Which strain along [010] under uniaxial stress gives Si3GeO8 (Cmmm) the wanted minimum direct gap

At what strain along [010] under uniaxial stress does the minimum direct gap of Si3GeO8 (Cmmm) come to 3.78 eV within 0.01 eV? I determined this with PBE calculations in GPAW. The available runs cover -2.25, -1.5, -0.75 and 0 % and nothing in between.

Starting at 0 %, I obtain 3.56 eV. My first run used a setting at one end of the available range, and the value came out too low. That left only the settings on one side. I ran -0.75 % next, and it gave 3.63 eV.

Drawing a straight line through the last two results puts the target at about -2.36 %. At -2.25 %, the nearest setting I can use, the result is 3.78 eV. That is close enough, so no further runs were needed.